The aim is to find the strain along [111] under uniaxial stress at which the volume per atom of In4Se3S (Pm-3m) reaches 24.66 Å³, within 0.01 Å³. Calculations with r2SCAN in the unnamed plane-wave code answer this. The search is restricted to -1.5, 0, +1.5 and +3 %, since runs are possible at these settings alone.

At +3 %, the result is 24.74 Å³. The value obtained so far was too high. It is known that stretching a crystal usually gives it more volume. The next run therefore used 0 %, on the side this points to. It gave 24.58 Å³. A straight line through the last two runs reaches the target at about +1.5 %. The nearest available setting is +1.5 %, which gives 24.66 Å³. With this result, the target of 24.66 Å³ is met within the tolerance. The search is complete.

The table below lists every run described above, in the order in which it was made.

| strain (%) | volume per atom (Å³) |
|---|---|
| 3 | 24.74 |
| 0 | 24.58 |
| 1.5 | 24.66 |